I have 11 crystals of two elements to choose from, and I want one with a mean nearest-neighbour distance of 2.800 Å within 0.050 Å. I compute the mean nearest-neighbour distance for one candidate at a time, with rVV10 in Quantum ESPRESSO.

The mean atomic mass of each candidate is already known and is listed below.

| candidate | structure | mean atomic mass (u) |
|---|---|---|
| AlN | rock salt | 20 |
| PbP | C2/m | 119 |
| SiC | rock salt | 20 |
| Hf2Cd | I4/mmm | 156 |
| PbO | P4/nmm | 112 |
| BN | R3m | 12 |
| CdHg2 | I4/mmm | 171 |
| TiS2 | P6_3/mmc | 37 |
| ZrAg | R-3m | 100 |
| SiGe | R3m | 50 |
| LaBi | rock salt | 174 |

Among crystals of two elements, earlier results show that a higher mean atomic mass mostly goes with a larger mean nearest-neighbour distance. I let this guide which candidate to try.

Starting with SiC, I get 2.042 Å for the mean nearest-neighbour distance. The value is below the target. I therefore chose ZrAg, with its higher mean atomic mass of 100 u, and got 3.050 Å. Above target, so the next candidate is SiGe, with a lower mean atomic mass of 50 u. It gives 2.413 Å. The search ends here without a match. Going by my results and the rule that guided the search, the wanted crystal should have a mean atomic mass from 50 u to 100 u. None of the untried candidates lies in that interval. The nearest I came was 3.050 Å, for ZrAg.